## A hunt through crystals that contain bromine for a target elastic constant C13

Here the goal is an elastic constant C13 of 6.43 GPa, to within 0.40 GPa, and the candidates are 8 crystals that contain bromine. Using PET-OMAD-S+D3(BJ) in UPET, we calculate them one at a time. Earlier calculations already give the formation energy of each candidate, as listed below.

| candidate | structure | formation energy (eV/atom) |
|---|---|---|
| Zn2PBr | R3m | −0.36 |
| Mg4AsBr3Cl2 | P-62m | −1.40 |
| Zn2BrN | P3m1 | −0.27 |
| WPBr | R3m | −0.20 |
| Cs2Sn2Br3Cl3 | P4mm | −1.51 |
| Ca2BrCl3 | P-6m2 | −2.28 |
| Mg4AsBr5 | P-62m | −1.31 |
| Rb2GeSnBr6 | P4/mmm | −1.34 |

Previous results give us a rule of thumb for crystals that contain bromine. When their formation energy is higher, their elastic constant C13 is mostly higher too, and this guides the choice. We start with Ca2BrCl3, which comes out at 1.40 GPa. The result is below the target, so we turn to a crystal with a higher formation energy, namely Cs2Sn2Br3Cl3 (−1.51 eV/atom), which gives 6.31 GPa. That settles it: this crystal is the one we were after.